The aim is to find the biaxial strain in the (100) plane at which Zn5TeSe4 (I-4m2) has a density of 5.228 g/cm³, to within 0.010 g/cm³. The runs use SevenNet-0 in SevenNet. Only the settings -2, -1, 0, +1 and +2 % are available, so the search is limited to these values.

We start at +2 % and get 5.052 g/cm³.
So far the result is too low. We know that stretching a crystal usually lowers its density, so the next run uses +1 %. It gives 5.111 g/cm³.
A straight line through the last two runs reaches the target at about −1.0 %. The nearest available setting is −1 %, which gives 5.226 g/cm³.
This is within the tolerance, so the search ends here.